Find the strain along [001] under uniaxial stress that brings the transverse strain of Ag3Sb (Pmm2) to 0.40 % within 0.08 %. Calculations use r2SCAN in VASP. We may carry out runs at -2, -1, +1 and +2 % and at no intermediate or additional settings.

At +2 % the result is -0.82 %.

At present the value is too low. It is known that a crystal that is stretched in one direction usually shrinks across it, so the search moves to +1 %. This gives -0.43 %.

A straight line through the last two runs reaches the target at about -1.1 %. The nearest available setting is -1 %, which gives 0.41 %.

This meets the target: at -1 % the value is 0.41 %, against 0.40 %, after three runs.

All the runs mentioned so far are given in the table below, in the order of calculation.

<table>
<tr><th>strain (%)</th><th>transverse strain (%)</th></tr>
<tr><td>2</td><td>-0.82</td></tr>
<tr><td>1</td><td>-0.43</td></tr>
<tr><td>-1</td><td>0.41</td></tr>
</table>